**Ti8Si5Ge3 (Cm): adjusting pressure to reach a required lattice parameter a**

At which pressure does the lattice parameter a of Ti8Si5Ge3 (Cm) reach 9.6942 Å, within 0.0200 Å? This is answered by calculations with revTPSS in VASP. For this question, the available settings are 0, 2, 4 and 8 GPa only.

We begin at 0 GPa, which yields 9.8310 Å. Result so far: too high. Physical basis for the next step: pressure usually shortens the lattice parameters. Next setting: 2 GPa, giving 9.7809 Å.

A straight line through the last two points puts the target near 5.5 GPa. We run at 4 GPa, the nearest available setting, and obtain 9.7331 Å. The value moved toward the target without reaching it, so we continue to 8 GPa. The result is 9.6466 Å. The search ends without a match. Between the neighbouring settings 4 GPa and 8 GPa the result passes the target of 9.6942 Å, yet both results lie outside the tolerance. 4 GPa comes closest, at 9.7331 Å. Linear interpolation puts the target at about 5.8 GPa.